Finding the biaxial strain in the (001) plane that gives a target volume per atom for Ni3Ag3Sn2 (P4mm)

Question: at what biaxial strain in the (001) plane does the volume per atom of Ni3Ag3Sn2 (P4mm) reach 15.052 Å³, within 0.009 Å³? I answered this with PBEsol calculations in VASP. There are no runs outside -3.6, -2.4, -1.2 and 0 %, so intermediate settings cannot be checked.

A first run at 0 % yields 15.228 Å³. The value so far is too high. Since stretching a crystal usually gives it more volume, the next setting to try is -2.4 %, which gives 15.119 Å³. From a linear estimate the target lies at about -3.9 %, so next is -3.6 %, the closest available. It gives 15.047 Å³. This meets the target within the tolerance. Total: three runs.